**Finding the pressure that gives ZrZn2 (cubic Laves) a set lattice parameter a**

The task was to find the pressure that brought the lattice parameter a of ZrZn2 (cubic Laves) to 7.17 Å, within 0.01 Å. Calculations were done with PBEsol in Quantum ESPRESSO 7.5. The available runs covered 0, 2.5, 5 and 7.5 GPa and no other settings.

A first run at 0 GPa gave 7.27 Å.

The result so far was too high. It is known that pressure usually shortens the lattice parameters, so 5 GPa was chosen next and gave 7.18 Å.

The value was within the tolerance, which ended the search.